For SnSe (single layer), we want a mean nearest-neighbour distance of 2.6902 Å (within 0.0005 Å) and ask which biaxial strain in its plane gives it. Calculations with r2SCAN in VASP 6.6.1 were used to find out. Our choice was restricted to the settings we could actually run, which were 0, +1.2, +2.4 and +4.8 %.

At 0 %, the result is 2.7010 Å.

The value from the first run, at the extreme setting, was too high. With only one direction left to go, we moved on to +2.4 %. This run gave 2.6957 Å.

Following a straight line through the two latest points, the target should be at roughly +4.9 %. At +4.8 %, the closest setting available, we get 2.6903 Å.

This is close enough to 2.6902 Å, and we are done after three runs.